**Matching a target work function among films that contain tin**

This brief searches 12 films that contain tin for one whose work function is 4.769 eV, to within 0.030 eV. Each candidate is calculated in turn with PBEsol, using VASP. Earlier calculations give the mean nearest-neighbour distance for every candidate, as shown in the table.

```
candidate,crystal structure,film,mean nearest-neighbour distance (Å)
CuAgAuSn(11-20),P3m1,6.3 Å,2.57
Al2Sn(100),–,"9 Å, Al at the surface",2.91
In3AuSn(010),Cm,5.2 Å,2.95
Ni3Sn2Sb2(001),C2/m,5.1 Å,2.52
Ni3Sn(100),Pmmn,4.2 Å,2.49
PtSn(11-20),NiAs type,4.1 Å,2.69
LaSn2(100),Cmmm,6.8 Å,3.21
SiSnC(11-20),P3m1,5.5 Å,1.99
Mg2AgSn2(001),I4_1/amd,5.2 Å,2.80
CuAuSn8(010),C222,11.6 Å,2.74
Ge4SnC(11-20),P3m1,3.9 Å,2.23
NiAuPdSn(11-20),P3m1,4.0 Å,2.51
```

For films that contain tin, earlier results suggest that the mean nearest-neighbour distance and the work function tend to move in opposite directions. Candidates with a larger mean nearest-neighbour distance are therefore expected to have a smaller work function. First in line is Ge4SnC(11-20), with a calculated value of 4.508 eV. The value falls short of the target, so the next choice is SiSnC(11-20), whose mean nearest-neighbour distance is smaller at 1.99 Å. Its result is 4.762 eV. This is the crystal that was sought, and no further candidates need to be checked.